The target is a mean nearest-neighbour distance of 2.430 Å, within 0.020 Å, among 8 crystals that contain nickel. Each candidate's mean nearest-neighbour distance is calculated in turn with PBE in VASP 6.6.1. The table gives the known mean atomic mass of each candidate.

| candidate | structure | mean atomic mass (u) |
|---|---|---|
| Ti2NiRuSi2 | P2_1/m | 51.94 |
| Mn2Fe3Ni4Pt | P4mm | 70.73 |
| Fe4NiPd3B8 | Cm | 42.99 |
| Fe3Ni4Pd2Pt3 | Pmm2 | 100.03 |
| NiAgF4 | Cmmm | 40.43 |
| CoNiIr2Ru4 | Pmmn | 113.29 |
| Ga2Fe3Co3Ni2 | P4mm | 60.12 |
| Mn2CoNi | Pmm2 | 56.88 |

Earlier results for crystals that contain nickel point to a rule that holds for most of them: a higher mean atomic mass goes with a larger mean nearest-neighbour distance. The candidates were picked on that basis.

Mn2Fe3Ni4Pt comes first. The calculation gives 2.535 Å.

The result is above the target, so I took Ga2Fe3Co3Ni2, with a lower mean atomic mass of 60.12 u. It gives 2.467 Å.

A linear estimate through the last two results puts the mean atomic mass at about 54.35 u. The nearest remaining crystal, Ti2NiRuSi2 at 51.94 u, gives 2.441 Å.

That meets the target of 2.430 Å, and the search stops after three runs.